The task: find one of 12 crystals that contain bismuth whose effective electron mass is 0.35 mₑ, within 0.02 mₑ. We calculate candidates one by one with PBE+D3(BJ) in VASP. The table below shows the band gap for each candidate, taken from earlier calculations.

| candidate | band gap (eV) |
|---|---|
| Bi4BrCl3O4 (Amm2) | 2.49 |
| Bi2Sb2TeS5 (Cm) | 0.31 |
| BiSbI6 (P312) | 1.85 |
| Bi2Sb2Te2SeS3 (Pm) | 0.74 |
| Bi3SbTe3Se3 (Pm) | 0.34 |
| Zn3Bi2S2Cl8 (C2/m) | 2.69 |
| BiSbSe2Cl2 (P2_1/m) | 1.39 |
| Bi2PICl2 (Pmn2_1) | 0.97 |
| Bi3As5O12 (P1) | 2.65 |
| InBi2SbS6 (R3m) | 0.63 |
| Bi3SbS6 (R3m) | 0.44 |
| BiSbTeS2 (P2/m) | 0.80 |

The choice follows a trend from earlier results for crystals that contain bismuth: a larger band gap mostly comes with a larger effective electron mass.

We start with Bi2Sb2Te2SeS3. The result is 0.15 mₑ. The result lies below the target. The next candidate needs a larger band gap. We take BiSbSe2Cl2 (1.39 eV) and get 0.31 mₑ. The value falls short. We choose BiSbI6, whose band gap of 1.85 eV is larger. The calculation yields 0.34 mₑ. This crystal fits the target of 0.35 mₑ. We end the search here.